At which biaxial strain in the (001) plane does the minimum direct gap of Cs2AgBiCl6 (Fm-3m) come to 4.26 eV within 0.01 eV? This was determined from a series of GLLB-SC calculations performed with GPAW. The structures employed here were taken from earlier relaxations performed with HSE06. Runs are available at -2.25, -1.5, -0.75 and 0 % and at no other settings.

The first run, at 0 %, gives 4.30 eV.

Since the first run was made at an extreme setting and the value obtained was too high, the remaining settings all lie on one side. Of these, -1.5 % is the next, and it gives 4.18 eV.

A straight line through the last two runs reaches the target at about -0.50 %. The nearest available setting is -0.75 %, which gives 4.26 eV.

With the target of 4.26 eV now matched within the tolerance, the search ends after three runs.